For LuYO3 (R32), the share of O replaced by S is sought at which the volume per atom equals 15.9 Å³ to within 0.5 Å³. Each run uses PBE in CP2K 2026.2. The available settings are limited to 0, 16.7, 50, 83.3 and 100 %.

At 100 %, the first run yields 24.6 Å³.

The value from the first run, at the end of the range, is too high. The search therefore continues on the one remaining side with 50 %, which yields 20.2 Å³.

A straight line through the two latest runs meets the target at roughly 1 %. The next run is therefore at 0 %, the nearest available setting, giving 14.3 Å³.

Drawing a straight line through the last two results gives about 14 % for the target. We use 16.7 %, the nearest available setting, and obtain 16.1 Å³.

The target value 15.9 Å³ is reached within the tolerance, which ends the search.